At what thickness of a film with (001) faces does BeO (P4_2/mnm) have a minimum direct gap of 5.29 eV, within 0.04 eV? This is determined by calculation, using PBE+D3 in GPAW 26.7.0. All structures were first relaxed at the PBEsol level. Calculations can only be run at the following settings: 4, 6.7, 9.4 and 12.1 Å.

Starting at 4 Å, the value obtained is 4.79 eV. Starting from an extreme setting produced a value that is too low, so every remaining candidate lies on the opposite side. Running 9.4 Å next yields 5.43 eV. The results at 4 Å and 9.4 Å straddle the target. A run at 6.7 Å, in between, gives 5.28 eV. The result is within tolerance of the target of 5.29 eV, and the search closes here.